**Finding the strain along [110] under uniaxial stress at which VInO4 (I4_1/a) reaches a set transverse strain**

Problem: at which strain along [110] under uniaxial stress does the transverse strain of VInO4 (I4_1/a) reach 0.6 %, within 0.1 %? Calculations with PBEsol in VASP 6.6.1 answer this. Results can be obtained for -1.5, -0.75, +0.75 and +1.5 %, and for no other settings.

The first run, at −0.75 %, gives 0.3 %.

Known from physics: a crystal that is stretched in one direction usually shrinks across it. With the current value too low, the search moves to −1.5 % and obtains 0.6 %.

The search therefore ends here, after two runs, with a result close enough to 0.6 %.